**Screening of sheets that contain germanium by electron affinity**

One candidate at a time, rev-vdW-DF2 calculations in Quantum ESPRESSO are used to find which of 10 sheets that contain germanium reaches an electron affinity of 3.9 eV, to within 0.1 eV.

Earlier calculations give the band gap of all candidates. They are collected in the following table.

| candidate | form | band gap (eV) |
|---|---|---|
| Ge2PBr | single layer | 1.2 |
| GeSb2Te4 | 2 layers | 0.4 |
| GeO | 5 layers | 1.2 |
| GeS | 4 layers | 1.3 |
| Ge2Bi2Se5 | 2 layers | 0.4 |
| GeP | 2 layers | 0.8 |
| TlGeF3 | single layer | 4.4 |
| GeSnPI | single layer | 1.1 |
| GeSn3O4 | single layer | 2.7 |
| Sc2Ge2Se5 | single layer | 1.0 |

Previous results show that, for sheets that contain germanium, the band gaps and electron affinities mostly move in opposite directions: a larger band gap goes with a smaller electron affinity. The choice was made accordingly.

1. First run, Sc2Ge2Se5: electron affinity 5.1 eV.
2. To bring the value down, GeSn3O4 is calculated (band gap 2.7 eV, larger): 2.8 eV.
3. This is too low, so a crystal with a smaller band gap is taken next: GeS, with 1.3 eV. It gives 3.8 eV.

This matches the target within the tolerance, and the search ends with this crystal.